### HfTaNb2N4 (P2/m): finding the pressure for a given lattice parameter c

We seek the pressure at which HfTaNb2N4 (P2/m) has a lattice parameter c of 5.3664 Å (tolerance 0.0030 Å). The lattice parameter c is calculated with LDA, using VASP. The available settings are 0, 2.5, 5 and 10 GPa. Runs cannot be performed anywhere else.

At 2.5 GPa the result is 5.3524 Å. So far the result is too low, and pressure usually shortens the lattice parameters. This points to 0 GPa, where we obtain 5.3657 Å. This is within the tolerance of the target, so the search ends here.